## A screen of crystals of space group C2/m for a chosen refractive index

The task is to find, among 9 crystals of space group C2/m, a crystal whose refractive index is 2.917, within 0.040. Each candidate is calculated in turn with PBEsol as implemented in VASP.

For each candidate, the band gap from earlier calculations is given in the table below.

| candidate | band gap (eV) |
|---|---|
| NaLiCO3 | 4.3 |
| Ca2Nb2O7 | 4.0 |
| Zr2HfSiO8 | 2.5 |
| K2NaN9 | 4.3 |
| Sc2AlInN4 | 1.5 |
| Ba2LaNbO6 | 3.1 |
| Mg3ZnS4 | 1.7 |
| LuYO3 | 4.1 |
| Na3Y2InS6 | 1.9 |

In crystals of space group C2/m, as earlier results show, those with a larger band gap mostly have a lower refractive index. The search is directed accordingly. A first calculation for LuYO3 yields 2.137. The value falls short of the target, so we turn to a smaller band gap and calculate Na3Y2InS6 (1.9 eV), which yields 2.397. With the result below the target, we continue with Sc2AlInN4, whose band gap is smaller at 1.5 eV. It gives 2.905. The search thus ends with this crystal, which meets the target within the tolerance.